# Matching a set elastic constant C11 across crystals that contain copper

The target is an elastic constant C11 of 90.91 GPa, within 8.00 GPa. The candidates are 16 crystals that contain copper. One candidate at a time is calculated with MACE-MPA-0 in MACE 0.3.16. The volume per atom of every candidate is known from earlier calculations. It is listed below.

| candidate | volume per atom (Å³) |
|---|---|
| InCoCu (P6_3/mmc) | 14.6 |
| Al7Co2Ni2Cu4 (P3m1) | 14.1 |
| AlCoCuRu (P4mm) | 12.5 |
| FeCu (P4/mmm) | 12.0 |
| RbScCuN2 (P-4m2) | 19.3 |
| Ti2GaCu (I4/mmm) | 15.2 |
| Al2Ni3Cu (P4/mmm) | 11.8 |
| Ca3Cu8 (Im-3m) | 17.3 |
| AlCuTe2 (R3m) | 28.2 |
| Y3Zn2Cu (P4/mmm) | 22.3 |
| Cu3Rh (R-3m) | 12.8 |
| Co2CuW (P3m1) | 12.7 |
| MnCd2Cu (P4/mmm) | 17.2 |
| InCu3O2 (R-3m) | 16.0 |
| NiCu2Pt (I4/mmm) | 12.7 |
| VCoCu (I4mm) | 12.0 |

Among crystals that contain copper, a larger volume per atom mostly goes with a lower elastic constant C11. This rule comes from earlier results. It is used to pick the next candidate.

The first candidate is Al2Ni3Cu. Its elastic constant C11 comes out as 180.78 GPa. The target is lower. Hence MnCd2Cu is tried, whose volume per atom is larger at 17.2 Å³. Its value is 105.73 GPa. This is above the target. The next candidate should have a larger volume per atom. The choice is Ca3Cu8 (17.3 Å³), which gives 97.64 GPa. This crystal meets the target of 90.91 GPa. The search ends here.